To find which of 15 crystals that contain tin came to a density of 5.1 g/cm³, within 0.2 g/cm³, candidates were calculated singly in MACE with MACE-MPA-0.

The mean atomic mass was already known for each candidate and is listed below.

| candidate | structure | mean atomic mass (u) |
|---|---|---|
| SrAlSn | P6_3/mmc | 77.8 |
| NbAg5Sn2 | Pmm2 | 108.7 |
| MgSnCS | R3m | 46.8 |
| Mo3Sn | Pm-3n | 101.6 |
| LiTiSnSbO6 | R3 | 39.1 |
| TaSnPb2O6 | P4/mmm | 81.0 |
| Ta3Nb3Sn2 | Pmm2 | 132.4 |
| La2SnPbO6 | R-3 | 70.0 |
| GeSn4C3 | P-43m | 72.9 |
| HfSnPb2O6 | Pmm2 | 80.8 |
| MnRh2Sn | Heusler | 94.9 |
| Sn4SeSO6 | R3m | 56.8 |
| Al2SnPbO6 | I-42m | 47.6 |
| SrCaTiSnO6 | I-4 | 39.0 |
| YPtSn | half-Heusler | 134.2 |

Earlier results for crystals that contain tin showed that those with a higher mean atomic mass mostly had a higher density, and this guided the choice of candidates.

Al2SnPbO6 was calculated first. Its density was 7.2 g/cm³.

To bring the value down, LiTiSnSbO6 was calculated next, its mean atomic mass being 39.1 u and thus lower. The result was 5.3 g/cm³.

This crystal matched the target of 5.1 g/cm³, and the search was ended after two runs.